There are 12 crystals of space group Cm that contain sulfur to choose from. We want one with a density of 5.404 g/cm³, give or take 0.100 g/cm³. Each candidate is calculated in turn with PBE+D3 in CP2K. The table below gives the mean atomic mass of each candidate, which is known in advance.

| candidate | mean atomic mass (u) |
|---|---|
| LiGaSeS | 46.9 |
| MgZn3S4 | 43.6 |
| Hg3SeS2 | 124.1 |
| Bi4TeSe3S2 | 126.5 |
| ZnCu2SnSe3S | 72.5 |
| Bi6Te4Se3S2 | 137.7 |
| Bi3SbTe3S3 | 122.8 |
| Zn3CdHg2S6 | 75.2 |
| Bi3SbTe3SeS2 | 127.5 |
| Bi2Sb2Te3S3 | 114.0 |
| BiSb3S6 | 76.7 |
| Zn4Se3S | 66.3 |

For crystals of space group Cm that contain sulfur, earlier results point one way. When the mean atomic mass is higher, the density is mostly higher too. That helps decide which candidate to try.

We start with Hg3SeS2. The result is 7.594 g/cm³. The result is above the target. We turn to a crystal with a lower mean atomic mass: ZnCu2SnSe3S, at 72.5 u. Its result is 5.377 g/cm³. This crystal is the one that was sought, and the search stops.